Which of 10 crystals that contain tantalum has a volume per atom of 19.01 Å³, within 0.30 Å³? We calculated the volume per atom for one candidate at a time with PET-OMat-S in UPET 0.3.1. For all candidates the mean atomic mass is already available:

| candidate | structure | mean atomic mass (u) |
|---|---|---|
| TaWS8 | P422 | 62 |
| Ta3Nb3Sn2 | Pmm2 | 132 |
| Ta2PtWSiGe3 | Pm | 123 |
| ScTaPb2O6 | Amm2 | 74 |
| TaSi | I-4m2 | 105 |
| Ta3CN2 | Ama2 | 97 |
| ZrTa2 | cubic Laves | 151 |
| LaTi2TaO8 | I-4m2 | 45 |
| Zr2TiTaSi8 | C222 | 53 |
| Li2Ta3MnO8 | R3m | 53 |

The choice is guided by earlier results for crystals that contain tantalum: in these, a higher mean atomic mass usually comes with a larger volume per atom. For Li2Ta3MnO8, the first candidate, the volume per atom is 11.72 Å³. Since the value falls short, we chose ZrTa2, with a higher mean atomic mass of 151 u, and obtained 20.31 Å³. Linearly, the target should lie at a mean atomic mass of about 136 u. The nearest remaining crystal is Ta3Nb3Sn2 (132 u), which gives 18.90 Å³. This is the crystal sought, so the search ends here.